At which pressure does the lattice parameter a of In3Ni2Au (Cccm) reach 5.223 Å, within 0.005 Å? We answer this with PBEsol calculations in GPAW 26.7.0. Only the settings 0, 2.5, 5 and 7.5 GPa are available for runs.

At 0 GPa, the calculation gives 5.288 Å. The current result is too high, and pressure usually shortens the lattice parameters. The search therefore moves to 5 GPa and obtains 5.220 Å. This matches the target of 5.223 Å within tolerance. The search stops after two runs.